Calculations with PBE+D3 in VASP serve to find the biaxial strain in the (11-20) plane at which the volume per atom of GaN (wurtzite) equals 11.842 Å³ within 0.030 Å³. Runs could be performed at -1.6, -0.8, 0, +0.8 and +1.6 % and at no other settings.

Starting at -0.8 %, the result is 11.445 Å³. The result is too low, and because stretching a crystal usually gives it more volume, the search moves to +0.8 %, where the value is 11.704 Å³. A straight line through the last two runs reaches the target at about +1.65 %. The nearest available setting, +1.6 %, gives 11.839 Å³. The result meets the target of 11.842 Å³ within the tolerance, so the search stops here.

The following table gives all runs in the order of their execution.

```
strain (%)  volume per atom (Å³)
-0.8                      11.445
0.8                       11.704
1.6                       11.839
```